For NbN (WC type), the density is to be brought to 8.37 g/cm³, within 0.01 g/cm³, by choosing the strain along [11-20] under uniaxial stress. Calculations with LDA in VASP 6.6.1 at different settings settle the question. Calculations are available only at -2, -1, 0, +1 and +2 %, so the answer has to be chosen from among these settings.

The search opens with a run at -2 %, which gives 8.55 g/cm³. As the value we have is too high, we use the fact that stretching a crystal usually lowers its density to decide where to go next. This points to -1 %, for which the calculation gives 8.51 g/cm³. The linear estimate from the last two runs is about +2.5 %, so the next run is at the nearest available setting, +2 %. It gives 8.37 g/cm³. The search is finished after three runs, since 8.37 g/cm³ at +2 % meets the target of 8.37 g/cm³.